Which of these 13 crystals that contain oxygen has a volume per atom of 11.5 Å³, give or take 0.2 Å³? We work through them one by one with PBE+U runs in VASP 6.6.1.

The mean atomic mass of each candidate is already known:

```
candidate              mean atomic mass (u)
KGdC2O6 (C2/c)                        31.64
CaCo2B2O6 (I4cm)                      25.05
Zn3CdO4 (P3m1)                        46.57
Ca4MnFe8O17 (C2)                      31.13
V3Co2AgO8 (P-1)                       36.18
Ni3Bi4O6F6 (I-43m)                    64.31
RbCrOF3 (Pbam)                        35.08
Li2V6TlO12 (P-3)                      34.09
CdNi2GeO5 (P4/nmm)                    42.49
NiGe2Pb2O7 (P2_12_12)                 60.86
La3Ni5SiO14 (P3)                      41.84
SrNi2Bi2O8 (R-3)                      57.77
CaMnCoO4 (Pnma)                       31.13
```

Earlier work on crystals that contain oxygen suggests a rule of thumb: where the mean atomic mass is higher, the volume per atom is mostly larger too. We follow it here.

The first run is SrNi2Bi2O8, giving 14.4 Å³. Too high, so we chose La3Ni5SiO14, with a lower mean atomic mass of 41.84 u. It gives 12.5 Å³. Linear estimate: a mean atomic mass of about 33.46 u. The nearest remaining candidate is Li2V6TlO12 at 34.09 u, which gives 10.7 Å³. Going by a linear estimate, the target sits at a mean atomic mass of about 37.53 u. We ran V3Co2AgO8 (36.18 u), the closest left, and got 11.6 Å³. That matches 11.5 Å³ within the tolerance, so this is our crystal.